Which of 12 crystals of three elements has a minimum direct gap of 5.16 eV, within 0.10 eV? We calculate the minimum direct gap one candidate at a time with B3LYP in VASP 6.6.1. We take the structures from an earlier relaxation with PBEsol. Below, each candidate comes with its known mean atomic mass.

```json
[
  {"candidate": "Zn2SeS", "structure": "R3m", "mean atomic mass (u)": 60.4},
  {"candidate": "Al2InN3", "structure": "I-4m2", "mean atomic mass (u)": 35.1},
  {"candidate": "FeTeSe", "structure": "Pmn2_1", "mean atomic mass (u)": 87.5},
  {"candidate": "AlGa2As3", "structure": "Imm2", "mean atomic mass (u)": 65.2},
  {"candidate": "AlCuO2", "structure": "R-3m", "mean atomic mass (u)": 30.6},
  {"candidate": "AlHO2", "structure": "Pmn2_1", "mean atomic mass (u)": 15.0},
  {"candidate": "Ca2VN3", "structure": "C2/c", "mean atomic mass (u)": 28.9},
  {"candidate": "TaSbO5", "structure": "I4mm", "mean atomic mass (u)": 54.7},
  {"candidate": "Al2SbAs", "structure": "P-4m2", "mean atomic mass (u)": 62.7},
  {"candidate": "ZnSiN2", "structure": "P3m1", "mean atomic mass (u)": 30.4},
  {"candidate": "YVO4", "structure": "I4_1/a", "mean atomic mass (u)": 34.0},
  {"candidate": "ZrSi3O8", "structure": "Cmmm", "mean atomic mass (u)": 25.3}
]
```

Among crystals of three elements, a higher mean atomic mass mostly goes with a smaller minimum direct gap, according to earlier results. This guides which candidate we try.

First comes AlHO2, with a result of 8.46 eV. Too high, so we pick TaSbO5, with a higher mean atomic mass of 54.7 u, and get 4.03 eV. The value falls short, and Al2InN3 (mean atomic mass 35.1 u, which is lower) comes next, giving 3.45 eV. The result for Al2InN3 moves away from the target, against the rule of thumb, so the mean atomic mass does not decide everything. We need a higher result, so we take ZrSi3O8, with a lower mean atomic mass of 25.3 u. The calculation gives 5.12 eV. That makes this crystal the one we want, and we stop here.